Using PBEsol+D3 in GPAW, the pressure was adjusted from run to run to bring the minimum direct gap of CsKICl (P4/mmm) to 4.043 eV, within 0.005 eV. The available settings are limited to 0, 0.5, 1 and 2 GPa.

Run 1 is at 1 GPa and gives 4.006 eV. Too low so far. To establish the direction, a second point is taken at 0.5 GPa, which yields 3.980 eV. Drawing a straight line through the last two results puts the target near 1.71 GPa. At 2 GPa, the nearest setting available, the value is 4.045 eV. The value is accepted, being within the tolerance, and the search ends.